### Which shear strain between [110] and [001] gives GaAs (zinc blende) the band gap we want?

For GaAs (zinc blende), the aim is a band gap of 1.093 eV, within 0.005 eV. The question is what shear strain between [110] and [001] gets there, and HSE06@PBE calculations in GPAW answer it. The atoms sit where a prior relaxation with PBEsol placed them. Not every setting is open to calculation. Runs can be carried out at 0, +0.75, +1.5 and +2.25 % only.

The first run, at 0 %, gives 1.127 eV.
With the first run at a limit of the range and its value too high, the remaining candidates all lie on one side. Trying +1.5 % next gives 1.060 eV.
The last two points, joined by a straight line, suggest about +0.76 %. Taking the nearest setting, +0.75 %, the result is 1.096 eV.
With that, the target of 1.093 eV is met within the tolerance after three runs.